**The biaxial strain in the (001) plane at which ZrO2 (P4_2/nmc) reaches a target minimum direct gap**

At which biaxial strain in the (001) plane does the minimum direct gap of ZrO2 (P4_2/nmc) come to 7.00 eV, within 0.05 eV? We determine this with GLLB-SC in GPAW 26.7.0. A relaxation with PBEsol provides the crystal structures used here. Only the settings 0, +1.2, +2.4 and +3.6 % are open to calculation.

A first calculation at 0 % gives 7.32 eV.

A first result above the target at the outermost setting leaves only one direction open. The search therefore turns to +2.4 % and finds 6.67 eV.

A linear estimate from the last two runs places the target near +1.2 %. We run at +1.2 %, the closest setting available, and obtain 7.00 eV.

With this value inside the tolerance, no further run is needed.

The table below lists every run described above in the order in which it was made.

\begin{tabular}{lr}
\hline
strain (\%) & minimum direct gap (eV) \\
\hline
0 & 7.32 \\
2.4 & 6.67 \\
1.2 & 7.00 \\
\hline
\end{tabular}